# A target transverse speed of sound among crystals of three elements

This entry looks for a transverse speed of sound of 3.5 km/s, to within 0.1 km/s, among 11 crystals of three elements, calculating one candidate at a time with r2SCAN+D3(BJ) in VASP 6.6.1. Mean nearest-neighbour distances for each candidate, from earlier calculations:

```
candidate        mean nearest-neighbour distance (Å)
GaInSb2 (P3m1)                                 2.696
K2GeF6 (P-3m1)                                 2.029
Ga3AlN4 (P-43m)                                1.909
MgSiAs2 (I-42d)                                2.412
CdSnAs2 (I-42d)                                2.620
Cd4Te3Se (Pmm2)                                2.737
Cd2SeS (P-4m2)                                 2.569
HgCdTe2 (P-4m2)                                2.825
CdSnAs2 (R-3m)                                 2.810
SrCaH4 (P4/mmm)                                2.403
InAlSb2 (P3m1)                                 2.706
```

Among crystals of three elements, a larger mean nearest-neighbour distance has mostly gone with a lower transverse speed of sound in earlier results, so the choice is made with that in mind.

1. For InAlSb2, the first candidate, the calculated transverse speed of sound is 2.3 km/s.
2. With the value too low, SrCaH4 comes next for its smaller mean nearest-neighbour distance of 2.403 Å, and it gives 3.5 km/s.

This is the crystal we were looking for, so the search stops here.